Target: a density of 8.326 g/cm³ for Pb2TeSe (Pmmm), to within 0.010 g/cm³, by varying the share of Se replaced by S. Calculations were done with PBEsol in VASP. The settings open to us are limited to 0, 33.3, 66.7 and 100 %.

Starting at 66.7 %, we obtain 8.139 g/cm³. The value lies below the target, so a second point at 0 % was calculated to fix the direction. It gives 8.332 g/cm³. That is within the tolerance of the target, so the search stops here. For exactly 8.326 g/cm³, interpolation between the runs suggests about 2.1 %.